The task is to identify which of 10 crystals of space group Pm-3m has a Debye temperature of 236.84 K, within 20.00 K. The Debye temperature is calculated with LDA in GPAW 26.7.0, one candidate at a time.

The mean nearest-neighbour distance of each candidate is known from earlier calculations and is listed below.

```
candidate,mean nearest-neighbour distance (Å)
Sc4Sb3As,2.826
Sc4SbAs3,2.731
Sc3InC,2.409
Mg3PbSe4,2.809
MgPb3Se4,2.961
SrB6,1.874
Hf3NbC4,2.268
Ca3AsCl3,2.800
LaB6,1.835
Ca3AsN,2.521
```

For crystals of space group Pm-3m, earlier results indicate that the Debye temperature is mostly lower where the mean nearest-neighbour distance is larger. This trend is used to choose the next candidate.

For Mg3PbSe4, the first candidate, the Debye temperature comes out as 307.02 K. Since the result is too high, the search moves to a larger mean nearest-neighbour distance. The candidate MgPb3Se4, whose mean nearest-neighbour distance is 2.961 Å, gives 230.61 K. Accordingly, this is the crystal sought, and the search is concluded.